# Locating a crystal of a given density among crystals that contain oxygen

Which of 10 crystals that contain oxygen reaches a density of 7.0 g/cm³ within 0.1 g/cm³? We answer this by calculating each candidate in turn with PBE in GPAW 26.7.0. We start from the mean atomic mass, which the table gives for each candidate.

| candidate | mean atomic mass (u) |
|---|---|
| VWO5 (I4mm) | 45 |
| Ba2ZrHfO6 (P4/mmm) | 64 |
| Sc2GaInO6 (P-3m1) | 37 |
| HfFe2O4 (spinel) | 51 |
| MgGeSn2O6 (R3) | 43 |
| BaCa2Sn3O9 (P4/mmm) | 48 |
| Zn4SiGeO8 (P3m1) | 35 |
| Mn2P2O7 (C2/m) | 26 |
| LaMg2TaO6 (C2/m) | 46 |
| ZnSO4 (Pnma) | 27 |

Among crystals that contain oxygen, a higher mean atomic mass mostly goes with a higher density, according to earlier results. The search uses this to pick the next candidate. Our first calculation, on Zn4SiGeO8, returns 5.1 g/cm³. The result falls short of the target. We therefore pick HfFe2O4, whose mean atomic mass is higher at 51 u, and obtain 7.0 g/cm³. This crystal is the one the search looks for, so it ends here.